Determination of the share of Sn replaced by Ge at which MgZnSn2O6 (R3) attains a specified lattice parameter c

A value of the share of Sn replaced by Ge is sought for which MgZnSn2O6 (R3) has a lattice parameter c of 14.333 Å, within 0.020 Å. The lattice parameter c is calculated with MACE-MPA-0 using MACE. The available settings are restricted to 0, 25, 50, 75 and 100 %.

A first calculation is made at 75 %, with the result 14.080 Å. This is too low. Since one run does not show which direction to take, a second run is made at 100 %, giving 14.017 Å. The direction was wrong, and the setting is therefore moved to the other side, to 50 %. This gives 14.081 Å. The change was in the right direction but too small. A run further on, at 25 %, gives 14.230 Å. A linear estimate from the last two results places the target near 8 %. The closest setting available is 0 %, which yields 14.320 Å. The result agrees with the target, 14.333 Å, to within the tolerance. The search is therefore stopped.